## Required biaxial strain in the (0001) plane for a target elastic constant C12 in Zn2SeS (P3m1)

This memo tracks a search on Zn2SeS (P3m1). The biaxial strain in the (0001) plane is varied until the elastic constant C12 is 47.39 GPa within 0.60 GPa. All runs use PBEsol in Quantum ESPRESSO 7.5. Results can be obtained only for -0.8, 0, +0.8 and +1.6 %.

First run, at +0.8 %: 50.83 GPa.

Too high, and one point cannot show the trend. Second run at 0 %: 54.55 GPa.

A straight line through the last two runs reaches the target at about +1.54 %. The nearest available setting is +1.6 %. It gives 47.10 GPa.

The target was 47.39 GPa. This result is within the tolerance, so the search stops.